Search over pressure for a wanted density of Ti3SbO2 (P-3m1)

The aim of this search is to find the pressure at which the density of Ti3SbO2 (P-3m1) reaches 6.94 g/cm³, within 0.02 g/cm³. Each setting is checked by a calculation with PBEsol in VASP. Runs are possible only at the following settings: 0, 3, 6, 9 and 12 GPa.

The first run, at 0 GPa, gives 6.53 g/cm³. The value obtained so far is too low. Because pressure raises the density, the search moves to 3 GPa, which gives 6.64 g/cm³. Following a straight line through the previous two runs, the target should lie near 11.2 GPa. The nearest setting that can be used is 12 GPa, and it yields 6.94 g/cm³. With this, the target of 6.94 g/cm³ is met within the tolerance, and no further runs are needed.